Finding the biaxial strain in the (001) plane that gives SiGe3Sn4 (Cm) a chosen mean nearest-neighbour distance

We want to know at which biaxial strain in the (001) plane the mean nearest-neighbour distance of SiGe3Sn4 (Cm) reaches 2.5656 Å, within 0.0030 Å. We answer this with PW91 calculations in VASP. Runs are available at -3, -1.5, 0, +1.5 and +3 % and at no other settings.

Starting at 0 %, we get a result of 2.5990 Å. The value obtained so far is too high. Since stretching a crystal usually moves its atoms apart, the next run uses -1.5 %, which gives 2.5823 Å. A straight line through the last two runs reaches the target at about -3.0 %. The nearest available setting is -3 %, which gives 2.5658 Å. The run at -3 % gives 2.5658 Å, which meets the target of 2.5656 Å. The search took three runs.